# Step by step: matching a target band gap among crystals of space group R3

We have 8 crystals of space group R3, and we want to find one with a band gap of 4.341 eV, within 0.100 eV. The band gap is calculated with mBJ in VASP, one candidate at a time. The atomic positions and cell shapes come from an earlier relaxation with PBE. For each candidate, the mean atomic mass is already available. The table below lists it.

| candidate | mean atomic mass (u) |
|---|---|
| Cr3FeO6 | 30.8 |
| ScAl2InO6 | 31.0 |
| NaLiTa2O6 | 48.8 |
| GaIn2BiSe6 | 98.2 |
| GaIn2BiS6 | 70.1 |
| GaIn2BiO6 | 60.4 |
| Y3AlO6 | 39.0 |
| Ag6WSiO8 | 61.7 |

Earlier calculations on crystals of space group R3 show a trend that guides our choice: crystals of this kind with a higher mean atomic mass mostly have a smaller band gap.

1. Our first choice is GaIn2BiSe6, and the calculation gives 1.189 eV.
2. Too low. So the next pick has a lower mean atomic mass. GaIn2BiO6, with 60.4 u, gives 3.272 eV.
3. A linear estimate from the last two results suggests a mean atomic mass of about 41.0 u. Among the crystals still left, Y3AlO6 is nearest, at 39.0 u. Its result is 6.107 eV.
4. Joining the last two results with a straight line points to a mean atomic mass near 52.3 u. We choose NaLiTa2O6, whose mean atomic mass of 48.8 u is closest, and get 4.599 eV.

The search has now run its course without finding the crystal it was looking for. Based on the results and the rule we followed, the mean atomic mass of that crystal should lie between 48.8 u and 60.4 u. The remaining candidates all lie outside this range. For reference, the closest result was that of NaLiTa2O6, at 4.599 eV.